The question is which of 10 crystals that contain zinc has a band gap of 4.27 eV, within 0.20 eV. The band gap is calculated for one candidate at a time with HSE06 in VASP. Prior to these calculations, the geometries were relaxed using another method, PBEsol.

The following table lists the mean atomic mass of the candidates, which is known beforehand.

| candidate | structure | mean atomic mass (u) |
|---|---|---|
| Zn4TeS3 | P3m1 | 60.7 |
| ZnSe | rock salt | 72.2 |
| MgZnO2 | Pmmn | 30.4 |
| Zn3SeS2 | P3m1 | 56.5 |
| MgZn2O3 | I-4m2 | 33.8 |
| Zn3As2 | Pn-3m | 69.2 |
| Zn5TeSe3S | Imm2 | 72.3 |
| Mg2ZnO3 | I4/mmm | 27.0 |
| Mg3ZnSe2S2 | P3m1 | 45.0 |
| ZnS | zinc blende | 48.7 |

Earlier results for crystals that contain zinc indicate that those with a higher mean atomic mass mostly have a smaller band gap, and the choice was guided by this.

A first calculation for MgZn2O3 yields 3.18 eV. The value is too low. A candidate with a lower mean atomic mass, Mg2ZnO3 at 27.0 u, was calculated next and yields 4.26 eV. The search therefore stops here, since this is the crystal that was sought.